Biaxial strain in the (0001) plane as a means to set the mean nearest-neighbour distance of Li4NCl (R-3m)

The target is a mean nearest-neighbour distance of 2.0415 Å ± 0.0007 Å for Li4NCl (R-3m). The required biaxial strain in the (0001) plane is found from LDA runs in GPAW 26.7.0. The accessible settings are restricted to -1, -0.5, 0, +0.5 and +1 %.

At 0 %, the result is 2.0479 Å. The current value is too high, and stretching a crystal usually moves its atoms apart. The search therefore moves to -1 %, with 2.0410 Å. This is within tolerance, and the search ends.